This section searches 11 crystals that contain tin for one with an effective hole mass of 1.558 mₑ to within 0.050 mₑ, calculating the effective hole mass of each candidate in turn with r2SCAN+rVV10 in VASP 6.6.1. Lattice parameters and atomic positions come from an earlier relaxation with r2SCAN+D3(BJ).

Values of the minimum direct gap from earlier calculations are given for each candidate in the table below.

\begin{tabular}{lrr}
\hline
candidate & structure & minimum direct gap (eV) \\
\hline
HfSn4Se10 & P-3m1 & 1.23 \\
MgSn3O4 & I4mm & 1.86 \\
PtSn2S6 & C2/m & 1.74 \\
SnSeS & C2/m & 1.39 \\
CdSnO2 & P4mm & 1.18 \\
ZrSnSeS3 & P3m1 & 1.59 \\
ZnCdSn2O4 & Imm2 & 1.12 \\
ZnSnO2 & P4mm & 2.13 \\
Sn2SeS3 & P3m1 & 1.44 \\
MgSn5O6 & P4mm & 1.60 \\
MgSnO2 & P4mm & 2.41 \\
\hline
\end{tabular}

Trend for crystals that contain tin from earlier results: larger minimum direct gap, mostly larger effective hole mass. The search follows this trend.

Starting with ZrSnSeS3 gives 0.338 mₑ. The value is below the target. The next candidate, MgSnO2, has a larger minimum direct gap (2.41 eV) and gives 1.596 mₑ. This is within the tolerance of the target, so this crystal is the one sought.